This section finds the strain along [100] under uniaxial stress at which HfSnS4 (Cmmm) has a density of 5.22 g/cm³, within 0.01 g/cm³. The runs use PBEsol in GPAW 26.7.0. The available runs are limited to -1.5, -0.75, 0, +0.75 and +1.5 %.

The first setting is -0.75 %. It gives 5.25 g/cm³.

The next run uses 0 % and gives 5.22 g/cm³. This choice follows from the last result, which was too high, and from the fact that stretching a crystal usually lowers its density.

With 5.22 g/cm³ at 0 %, the target of 5.22 g/cm³ is reached.